## Locating the pressure that yields a desired lattice parameter c for KHF2 (I4/mcm)

This section locates the pressure at which the calculated lattice parameter c of KHF2 (I4/mcm) equals 6.2575 Å, within 0.0400 Å. All runs use PET-OMAD-S in UPET 0.3.1. Runs can be carried out only at 0, 4, 8 and 16 GPa, with no intermediate settings.

The search begins at 0 GPa, with a result of 6.7493 Å. The value obtained so far is too high. It is known that pressure usually shortens the lattice parameters, so the search moves to 8 GPa and obtains 6.2351 Å. The search is complete after two runs, since this value matches the target within the tolerance.